Selecting from films that contain cadmium by ionisation energy

We look among 13 films that contain cadmium for one with an ionisation energy of 5.96 eV, within 0.04 eV. The candidates are calculated one after the other with PBE, using GPAW.

For each candidate, the band gap is already known from previous calculations. These values are collected below.

```
candidate,crystal structure,film,band gap (eV)
Zn2CdS3(100),I-4m2,3.9 Å,2.35
Zn2CdSe3(11-20),P3m1,4.2 Å,2.16
ZnCdHgTe3(010),Cm,9.2 Å,1.19
Cd3TeSeS(11-20),P3m1,8.8 Å,1.34
CdSO4(100),Pmn2_1,13.2 Å,2.74
ZnCdTe2(11-20),R3m,9.0 Å,1.52
Mg2Cd3Te4Se(010),Cm,9.2 Å,1.80
MgCdSeS(11-20),R3m,8.4 Å,2.16
HgCdTe2(11-20),R3m,4.7 Å,1.58
ZnCdSeS(11-20),R3m,4.1 Å,2.25
CdPdO2(110),Pmna,5.3 Å,0.70
CdTe(10-10),wurtzite,8.1 Å,1.39
CdZnS2(11-20),R3m,4.0 Å,2.37
```

The choice is guided by earlier results for films that contain cadmium, in which those with a larger band gap mostly have a higher ionisation energy as well.

For the first candidate, CdSO4(100), the ionisation energy comes out at 7.59 eV. That is too high, so the next candidate is a crystal with a smaller band gap: Cd3TeSeS(11-20), whose band gap is 1.34 eV. It gives 5.61 eV. Assuming a straight line through the last two results gives an estimated band gap of 1.59 eV. Of the candidates still open, HgCdTe2(11-20), with 1.58 eV, is closest. It gives 5.24 eV. Contrary to the rule of thumb, HgCdTe2(11-20) takes us further from the target. Clearly band gap is not the only factor, and we continue. As the result lies below the target, the next choice is ZnCdSeS(11-20), with a larger band gap of 2.25 eV. It gives 5.98 eV. The result fits the target, so this is the crystal in question. In all, four runs were made.